## Looking through crystals of space group P6_3/mmc that contain gold for a given formation energy

We search 16 crystals of space group P6_3/mmc that contain gold for a formation energy of -0.407 eV/atom, within 0.050 eV/atom, calculating one candidate at a time with PBEsol in Quantum ESPRESSO 7.5.

We start with what we have, the mean atomic mass of every candidate:

| candidate | mean atomic mass (u) |
|---|---|
| LiAuS | 78.7 |
| Cs3AuS | 125.6 |
| Cs3AuSe | 134.9 |
| Cs3AuTe | 144.7 |
| CuAu2 | 152.5 |
| InAuO2 | 85.9 |
| AgAu2 | 167.3 |
| LiAuSe | 94.3 |
| Au2Sn | 170.9 |
| GaAuO2 | 74.7 |
| SrAuAs | 119.8 |
| YAuO2 | 79.5 |
| InAuTe | 146.5 |
| Ag3Au | 130.1 |
| Au2Bi | 201.0 |
| Mg3Au | 67.5 |

Earlier results for crystals of space group P6_3/mmc that contain gold show that those with a higher mean atomic mass mostly have a higher formation energy. We use that to pick which candidate to try.

We begin with Au2Sn and get -0.019 eV/atom. That lands too high. We choose InAuTe, which has a lower mean atomic mass of 146.5 u, and get -0.029 eV/atom. The result is above the target, so we go for a lower mean atomic mass. With SrAuAs, at 119.8 u, we get -0.929 eV/atom. The linear estimate from our last two results points to a mean atomic mass of about 135.3 u. We take Cs3AuSe, nearest at 134.9 u, and get -0.532 eV/atom. We take a linear estimate through the last two results: a mean atomic mass of about 139.7 u. The best match left is Cs3AuTe, at 144.7 u, which gives -0.421 eV/atom. That is the one we want, so we stop the search after five runs.